The task is to find the biaxial strain in the (001) plane that gives SiGeO4 (Cmmm) a maximum zone-centre phonon frequency without LO shift of 988.5 cm⁻¹ within 3.0 cm⁻¹. Each run is a rigid-ion Morse calculation in LAMMPS. The set of possible settings is fixed: -1.5, -0.75, 0, +0.75 and +1.5 %.

The first run, at 0 %, gives 1003.0 cm⁻¹. The result lies above the target, so a second point is needed to find the direction. At -0.75 % the value is 1016.6 cm⁻¹. Drawing a straight line through the last two results gives roughly +0.80 %. The next run is at +0.75 %, the nearest available setting, and gives 990.6 cm⁻¹. That meets the target within the tolerance, and the search ends there.